## Determination of the strain along [1-100] under uniaxial stress yielding a specified volume per atom for InSe (R3m)

Calculations with r2SCAN+D3(BJ) in the unnamed code were used to find the strain along [1-100] under uniaxial stress at which InSe (R3m) attains a volume per atom of 29.44 Å³, within 0.02 Å³. Runs are restricted to the settings -3, -2, -1 and 0 %.

The search was begun at 0 %, where 29.56 Å³ was obtained. The result up to this point was too high. This, together with the fact that stretching a crystal usually gives it more volume, led to -1 % being calculated next, and 29.43 Å³ was obtained. This result is within the tolerance, so the search was concluded.